**How I found the strain along [001] under uniaxial stress for a chosen minimum optical phonon frequency in LaNi2Ge2 (I4/mmm)**

The question is at which strain along [001] under uniaxial stress the minimum optical phonon frequency of LaNi2Ge2 (I4/mmm) reaches 47.66 cm⁻¹, within 0.50 cm⁻¹. I answered it with PET-OMat-S calculations in UPET 0.3.1. My runs are limited to -1, -0.5, 0, +0.5 and +1 %, with nothing in between.

First I tried -0.5 %. That gives 50.70 cm⁻¹. This is above the target, but one run isn't enough to know where to go, so the second run was at +0.5 %, giving 56.25 cm⁻¹. A linear estimate from the last two runs gives roughly -1.05 %, so the next run was at -1 %, the closest I can do, with 47.80 cm⁻¹. This is close enough to 47.66 cm⁻¹, so no further runs were needed.